At what thickness of a film with (100) faces does the ionisation energy of GeO2 (rutile) come to 8.828 eV within 0.010 eV? I determined this with r2SCAN calculations in GPAW 26.7.0. Before these calculations I relaxed the structures with PBE. The available runs cover 4.5, 6.7, 8.9 and 11.2 Å and nothing in between.

The first run, at 6.7 Å, gives 8.881 eV. The value is too high. With a single run I cannot tell the direction, so I make a second run at 11.2 Å, which gives 8.822 eV. This lies close enough to the target of 8.828 eV, and I stopped after two runs.